Finding a crystal with a chosen Debye temperature among crystals of space group I-4m2

Which of 11 crystals of space group I-4m2 has a Debye temperature of 444.8 K, within 20.0 K? To find out, I calculated the Debye temperature with SevenNet-l3i5 in SevenNet 0.13.0 for one candidate after another.

Earlier calculations give the mean nearest-neighbour distance for all candidates. I list them below.

| candidate | mean nearest-neighbour distance (Å) |
|---|---|
| ScTaSi2O8 | 1.7132 |
| CoNiPt2 | 2.6607 |
| AlCoNiCu | 2.5313 |
| LaTaGe2O8 | 1.8576 |
| Hg5Te4Se | 2.8396 |
| Cd2HgSe2S | 2.6427 |
| Sc2AsPO8 | 1.7266 |
| Si2Sn3C | 2.4398 |
| Y2AsPO8 | 1.7526 |
| YTaSi2O8 | 1.7325 |
| LaTaSi2O8 | 1.7522 |

For crystals of space group I-4m2, the earlier data suggest a pattern: the mean nearest-neighbour distance and the Debye temperature mostly move in opposite directions. So when I needed a lower Debye temperature, I looked at candidates with a larger mean nearest-neighbour distance.

I started with Y2AsPO8, whose Debye temperature came out as 492.9 K. The result was above the target, so the next run was LaTaGe2O8, with its larger mean nearest-neighbour distance of 1.8576 Å. It gave 432.1 K. Since this result is within the tolerance, I stopped here. This is the crystal the search was for.